Calculations with PET-OMat-S+D3(BJ) in UPET 0.3.1 are used to search 10 crystals of space group R3m that contain tin for one with a maximum zone-centre phonon frequency without LO shift of 382 cm⁻¹, within 20 cm⁻¹. Only one candidate is calculated at a time.

Earlier calculations provide the mean nearest-neighbour distance for every candidate, as given in the following table.

```json
[
  {"candidate": "Si7SnC8", "mean nearest-neighbour distance (Å)": 1.891},
  {"candidate": "Hf2AgIrSn2", "mean nearest-neighbour distance (Å)": 2.697},
  {"candidate": "SnSb2Te2Se2", "mean nearest-neighbour distance (Å)": 2.930},
  {"candidate": "SiGeSn2", "mean nearest-neighbour distance (Å)": 2.617},
  {"candidate": "GeSnAs2", "mean nearest-neighbour distance (Å)": 2.602},
  {"candidate": "SnPbAs2", "mean nearest-neighbour distance (Å)": 2.672},
  {"candidate": "ZnSnN2", "mean nearest-neighbour distance (Å)": 2.048},
  {"candidate": "CdSnS2", "mean nearest-neighbour distance (Å)": 2.550},
  {"candidate": "ZrHfNi2Sn2", "mean nearest-neighbour distance (Å)": 2.614},
  {"candidate": "ZnSnSe2", "mean nearest-neighbour distance (Å)": 2.565}
]
```

Earlier results for crystals of space group R3m that contain tin show a tendency for a larger mean nearest-neighbour distance to go with a lower maximum zone-centre phonon frequency without LO shift, and this tendency guides the search.

The first candidate is ZrHfNi2Sn2, and its maximum zone-centre phonon frequency without LO shift is found to be 236 cm⁻¹. As the result is too low, ZnSnSe2 is taken next, its mean nearest-neighbour distance of 2.565 Å being smaller. The calculation gives 238 cm⁻¹. This is too low, so a crystal with a smaller mean nearest-neighbour distance is taken next: CdSnS2, whose mean nearest-neighbour distance is 2.550 Å. It gives 300 cm⁻¹. Since the result falls short of the target, the next candidate should have a smaller mean nearest-neighbour distance. ZnSnN2 is chosen (2.048 Å), and 625 cm⁻¹ is obtained. On the basis of the results obtained and the rule used to guide the search, the required crystal is expected to have a mean nearest-neighbour distance between 2.048 Å and 2.550 Å. None of the candidates not yet calculated falls within this interval. The closest value found is that of CdSnS2, 300 cm⁻¹, and the search is therefore ended after four runs.